At which biaxial strain in the (001) plane does ZrHfO4 (P-4m2) reach a band gap of 4.40 eV, within 0.03 eV? This is determined by calculations with SCAN in VASP. Input structures: relaxed with PBEsol. Runs exist for -2, -1, 0, +1 and +2 % only. Other settings are not covered.

At 0 %, the first calculation yields 4.82 eV. The value is above the target, and the direction of change is not yet known. A second run at -1 % gives 4.86 eV.

The previous change increased the deviation. A run at +1 %, in the opposite direction, gives 4.60 eV. From the last two points, a straight line predicts the target at about +2.5 %. Running at +2 %, the nearest available value, gives 4.38 eV. This value meets the target within the tolerance, and the search is finished after four runs.

The following table lists every run described above, in order of execution.

```
strain (%)  band gap (eV)
0                    4.82
-1                   4.86
1                    4.60
2                    4.38
```